Which biaxial strain in the (001) plane gives the target band gap in AuBr (P4_2/ncm)

Which biaxial strain in the (001) plane gives AuBr (P4_2/ncm) a band gap of 1.43 eV, within 0.02 eV? This is found by calculation, with PBE+D3(BJ) in VASP. The available settings are -2.4, -1.2, 0, +1.2 and +2.4 %, and no others.

A first run is made at 0 %. It gives 1.52 eV. The value is above the target. With only one run the direction is unclear, so +1.2 % is tried next, giving 1.58 eV. That moved away from the target, so the search turns back to -1.2 %. It gives 1.46 eV. Still short of the target, so the search continues in the same direction to -2.4 %, giving 1.37 eV. The results for -2.4 % and -1.2 % lie on either side of 1.43 eV. These are adjacent settings, so there is nothing left to try, and neither is within the tolerance. Of the two, -1.2 % comes closer with 1.46 eV. Interpolating linearly gives about -1.6 % for the target.